For HfC (rock salt), the strain along [001] under uniaxial stress is sought at which a density of 12.829 g/cm³ is obtained, with a tolerance of 0.007 g/cm³. All runs were carried out with PBEsol in VASP. The settings accessible to the calculations are restricted to 0, +0.5, +1 and +1.5 %.

A first run at 0 % gives 12.958 g/cm³. It is known that stretching a crystal usually lowers its density. With the value so far too high, +1 % was therefore calculated next, giving 12.871 g/cm³.

The straight line through the two latest values crosses the target at roughly +1.48 %. Accordingly, +1.5 % is chosen as the nearest available setting, and 12.828 g/cm³ is obtained. Since the deviation from 12.829 g/cm³ is within the tolerance, this setting was accepted and the search was terminated after three runs.

The runs are summarized below in chronological order.

| strain (%) | density (g/cm³) |
|---|---|
| 0 | 12.958 |
| 1 | 12.871 |
| 1.5 | 12.828 |